One candidate at a time, PBEsol calculations in VASP 6.6.1 give the density of 11 crystals of space group P4mm until one reaches 11.19 g/cm³, within 0.40 g/cm³.

Already at hand is the mean atomic mass of every candidate:

\begin{tabular}{lr}
\hline
candidate & mean atomic mass (u) \\
\hline
MnCoBi2O6 & 62.8 \\
TiTaNb2 & 103.7 \\
Al2CoNi3 & 48.2 \\
Mg3Ag13 & 92.2 \\
Sr2H2BrCl & 48.8 \\
Fe2Co3Cu3 & 59.9 \\
Ti3Nb2Al11 & 39.1 \\
Ta4SeS & 139.1 \\
ScTaGe2Te2 & 104.4 \\
HfTiTaCo9 & 78.1 \\
FeCoPt2 & 126.2 \\
\hline
\end{tabular}

Earlier results for crystals of space group P4mm show that a higher mean atomic mass mostly goes with a higher density. This guides the choice. The first candidate is FeCoPt2. Its density comes out as 15.99 g/cm³. Too high. A crystal with a lower mean atomic mass comes next: HfTiTaCo9, at 78.1 u. It gives 11.26 g/cm³. Done in two runs: this crystal is the one that was looked for.